We determine at what biaxial strain in the (010) plane the density of NbBiTe4 (Imma) comes to 6.511 g/cm³ within a tolerance of 0.005 g/cm³. The calculations are carried out with r2SCAN in VASP. Runs are available at -1, -0.5, 0, +0.5 and +1 % and at no other setting.

Starting at +1 %, we obtain 6.433 g/cm³. As the current result is too low and stretching a crystal usually lowers its density, the search continues on the side this indicates, with 0 %. That run gives 6.487 g/cm³.

A linear estimate based on the two latest runs puts the target near -0.44 %. Running at -0.5 %, the nearest available setting, we obtain 6.511 g/cm³. The result therefore agrees with the target of 6.511 g/cm³ within the tolerance, and no further runs are needed.